For MgZn2O3 (P3m1) I look for the pressure that brings the volume per atom to 11.92 Å³ within 0.03 Å³. The runs are PBE calculations done in GPAW 26.7.0. I can only run calculations at the following settings: 0, 2, 4 and 6 GPa.

I start at 0 GPa and obtain 12.29 Å³.

I next try 4 GPa, because the current value is too high and pressure lowers the volume per atom. The run gives 11.92 Å³.

The result falls inside the tolerance, and I stop the search at this point.